Goal: find, among 13 crystals that contain hafnium, a crystal whose band gap is within 0.040 eV of 1.940 eV. The band gap of each candidate is calculated separately with HSE06@PBE in GPAW. Crystal structures were taken from earlier r2SCAN+D3(BJ) relaxations.

The mean atomic mass of each candidate, known beforehand, is listed here.

| candidate | structure | mean atomic mass (u) |
|---|---|---|
| Hf2TeSeS2 | P-1 | 104.6 |
| HfSn2S6 | P-3m1 | 67.6 |
| HfPt2S6 | P-31m | 84.6 |
| HfSeS | R3m | 96.5 |
| ZrHfSnSe6 | P3m1 | 95.8 |
| HfS2 | P6_3mc | 80.9 |
| HfSn2SeS5 | Cm | 72.8 |
| HfSnCl8 | P-1 | 58.1 |
| ZrHfSe3S | Cm | 89.8 |
| ZrHf3Se8 | C2/m | 104.9 |
| HfSn4Se10 | P-3m1 | 96.2 |
| Hf3Se5S | R3 | 106.9 |
| HfS3 | P2_1/m | 68.7 |

For crystals that contain hafnium, earlier results indicate that the band gap is mostly smaller where the mean atomic mass is higher. The choice of candidates follows this trend. The first candidate is Hf3Se5S, with a band gap of 1.362 eV. Below target, so the search moves to HfSn4Se10, with a lower mean atomic mass (96.2 u), and obtains 1.227 eV. Contrary to the rule of thumb, HfSn4Se10 lies further from the target than the previous candidate. The mean atomic mass evidently does not decide the outcome alone, and the search goes on. To bring the value up, HfS2 is chosen for its lower mean atomic mass of 80.9 u. It yields 2.044 eV. From a straight line through the last two points, the target lies at a mean atomic mass of about 82.8 u, so HfPt2S6, the nearest remaining candidate at 84.6 u, is next and gives 1.919 eV. This value matches the target of 1.940 eV within the tolerance, so the search ends with this crystal.